**Locating a desired net spin moment per atom among crystals that contain iron**

To find a crystal among 10 crystals that contain iron with a net spin moment per atom of 0.79 μB to within 0.05 μB, sequential r2SCAN calculations were carried out in GPAW. Structural relaxation had been performed beforehand with PBEsol.

Earlier calculations had provided the density of states near the Fermi level for every candidate, as summarised in the following table.

| candidate | structure | DOS within 0.2 eV of the Fermi level (states/eV per atom) |
|---|---|---|
| GaFe3 | Cu3Au type | 0.361 |
| Mn2FeSb | F-43m | 0.929 |
| FeRuO3 | R3c | 0.443 |
| SrFeO3 | cubic perovskite | 0.171 |
| Fe2AsBr | P-6m2 | 1.165 |
| FeCoB2 | Pmc2_1 | 0.359 |
| FeCo | Cmmm | 0.493 |
| SrFeO2 | P4/mmm | 0.303 |
| FeCoNiPt | Pmmm | 0.505 |
| YFe5 | P6/mmm | 0.677 |

For crystals that contain iron, earlier results indicated that the net spin moment per atom was mostly larger when the density of states near the Fermi level was higher. The choice of candidates followed this trend.

The first candidate was Fe2AsBr, with a calculated net spin moment per atom of 1.45 μB. Since the value exceeded the target, the next candidate was chosen with a lower density of states near the Fermi level. The calculation for Mn2FeSb (0.929 states/eV per atom) yielded 1.90 μB. Contrary to the guiding tendency, the result for Mn2FeSb moved away from the target. Factors other than the density of states near the Fermi level evidently played a role, and the search continued. As the result was too high, FeRuO3 followed, with a lower density of states near the Fermi level of 0.443 states/eV per atom. It gave 0.80 μB. This value fell within the tolerance, so the crystal was accepted and the search was concluded.